At which biaxial strain in the (010) plane does the density of ZrTiSi2 (Pmn2_1) reach 4.839 g/cm³, within 0.010 g/cm³? Calculations with PET-OMat-S in UPET answer this. The accessible settings are limited to -2, -1, 0, +1 and +2 %.

The first run, at -1 %, gives 5.008 g/cm³. The value so far is too high. Since stretching a crystal usually lowers its density, the next setting is 0 %, which gives 4.950 g/cm³. A linear estimate from the last two runs puts the target near +1.9 %. The closest setting available is +2 %, which gives 4.836 g/cm³. The target 4.839 g/cm³ is met within the tolerance, which ends the search after three runs.